Search over biaxial strain in its plane for a chosen film height of Bi5SbS9 (single layer)

The question was at which biaxial strain in its plane the film height of Bi5SbS9 (single layer) would be 6.398 Å, with a tolerance of 0.010 Å. It was answered by runs with PBE in CP2K. At no setting other than 0, +1, +2 and +3 % was a run possible.

Starting at 0 %, the calculation returned 6.625 Å.

At the outermost setting, the first run had returned a value above the target. The search continued on the one remaining side with +1 %, which gave 6.552 Å.

From the last two runs, a linear estimate placed the target at roughly +3.1 %. The nearest setting available was +3 %, which gave 6.400 Å.

This was within the tolerance, and the search ended.